**Finding the strain along [010] under uniaxial stress that gives HCl (Cmc2_1) a chosen transverse strain**

Our question concerns HCl (Cmc2_1): which strain along [010] under uniaxial stress yields a transverse strain of 0.99 % within 0.09 %? We proceed by running r2SCAN+D3(BJ) calculations in GPAW. Calculations are available only at -2.4, -1.2, +1.2 and +2.4 %, so the answer has to be one of these settings.

The search opens with a run at -1.2 %, which gives 0.56 %. At present the result is too low. We know that a crystal that is stretched in one direction usually shrinks across it, and this points towards -2.4 %. That setting gives 1.05 %. We have thus reached 0.99 % within the tolerance, and the search finishes here. For the record, interpolating between the runs gives about -2.25 % as the setting for exactly 0.99 %.